# A target work function among films that contain gallium

The task is to pick from 11 films that contain gallium the one whose work function is 4.327 eV, to within 0.050 eV. Each candidate in turn is calculated with PBE, using GPAW 26.7.0. We already know the mean nearest-neighbour distances from earlier calculations. They are:

```
candidate          crystal structure                     film  mean nearest-neighbour distance (Å)
LiGa2Ru(110)                 Heusler                    8.6 Å                                 2.58
Mn2GaSi(100)                  Pmn2_1                    7.7 Å                                 2.44
Zr9Ga2Si4(100)                     –  11 Å, Ga at the surface                                 2.68
Ga2As(010)                         –  12 Å, As at the surface                                 2.58
Ti2GaAs3(11-20)                P-6m2                    7.2 Å                                 2.49
BaZn2Ga2(100)                 P4/nmm                    9.0 Å                                 2.80
Al3Ga(100)                    P2_1/m                    6.6 Å                                 2.84
AlGa(100)                       Aem2                    4.6 Å                                 2.54
Li4Mg2GaAu(11-20)                R3m                    4.6 Å                                 2.72
ZrGa3(100)                    I4/mmm                    5.9 Å                                 2.76
Hf2Ga(101)                    I4/mcm                    8.3 Å                                 2.78
```

For films that contain gallium, earlier results show that a larger mean nearest-neighbour distance mostly goes with a smaller work function. This guides the choice. First comes ZrGa3(100), with a result of 4.064 eV. That is too low. So we take a crystal with a smaller mean nearest-neighbour distance: Zr9Ga2Si4(100), at 2.68 Å. It gives 3.659 eV. With Zr9Ga2Si4(100), the value moved away from the target. So the mean nearest-neighbour distance does not settle the result by itself. We keep searching. Since the value is too low, the next candidate has a smaller mean nearest-neighbour distance. That is Ti2GaAs3(11-20), with 2.49 Å. Its result is 4.758 eV. That is too high. So we take a crystal with a larger mean nearest-neighbour distance: LiGa2Ru(110), at 2.58 Å. It gives 4.234 eV. Since the value is too low, the next candidate has a smaller mean nearest-neighbour distance. That is AlGa(100), with 2.54 Å. Its result is 4.356 eV. AlGa(100) gives 4.356 eV, close enough to 4.327 eV. The search ends after five runs.